Out of 12 crystals of three elements, the goal is one with a Debye temperature of 253.91 K, within 20.00 K. Candidates are calculated one after another with PBE in the unnamed plane-wave code.

The mean atomic mass is already known for every candidate, as listed below.

| candidate | structure | mean atomic mass (u) |
|---|---|---|
| TaNb5N6 | P-62m | 60.79 |
| SrNbO3 | cubic perovskite | 45.70 |
| TiTaN2 | I4_1/amd | 64.21 |
| Zn6TeSe5 | P3m1 | 76.23 |
| Sn4Se5S3 | Cm | 80.49 |
| ScPO4 | I-4 | 23.32 |
| Ba3SrO4 | Pm-3m | 70.45 |
| La4Mg3Zn | Im-3m | 86.74 |
| Fe4Co3Ni | I4/mmm | 57.36 |
| AlGa4P5 | I-4m2 | 46.07 |
| GeSn5N8 | Pm | 55.59 |
| Cs5Ca2As3 | I4/mmm | 96.95 |

What helps in picking candidates is that, for crystals of three elements, earlier results mostly pair a higher mean atomic mass with a lower Debye temperature. The first candidate is Cs5Ca2As3, and its Debye temperature comes out at 154.03 K. The result is below the target, so I moved to a crystal with a lower mean atomic mass, namely La4Mg3Zn (86.74 u). That gives 225.29 K. Fitting a straight line to the last two results gives a mean atomic mass of about 82.64 u. The remaining candidate closest to that is Sn4Se5S3 (80.49 u), and it comes out at 226.39 K. We are below the target, so I chose Ba3SrO4, which has a lower mean atomic mass (70.45 u). The calculation gives 315.54 K. A linear estimate from the last two results suggests a mean atomic mass of about 77.39 u. Among those left, Zn6TeSe5 is closest with 76.23 u. Its result is 254.49 K. So this crystal is the one, found after five runs.